Our question: which of 11 crystals of space group P-6m2 has a minimum direct gap of 2.8 eV, within 0.1 eV? We calculate the minimum direct gap for one candidate at a time, with PBEsol in VASP.

From earlier calculations, we have the following values of formation energy.

| candidate | formation energy (eV/atom) |
|---|---|
| CsSr2AsCl2 | −1.70 |
| NaSr2AsI2 | −1.39 |
| Sc7GaN8 | −1.73 |
| Sc2GaN3 | −1.36 |
| Ca3SeS2 | −2.08 |
| K3Br2Cl | −1.86 |
| MgTiIn2N4 | −0.50 |
| Sc3InN4 | −1.42 |
| BaSrO2 | −2.68 |
| Mg2PCl | −0.95 |
| Al2AgAuO4 | −2.02 |

Here a rule from crystals of space group P-6m2 helps. As the formation energy goes up, the minimum direct gap mostly goes down in these crystals. We choose accordingly.

1. Candidate one is Al2AgAuO4, with a result of 1.8 eV.
2. Since the value is too low, a crystal with a lower formation energy is chosen next. This is BaSrO2, with −2.68 eV/atom, and it gives 2.8 eV.

That is our crystal. In total we made two runs.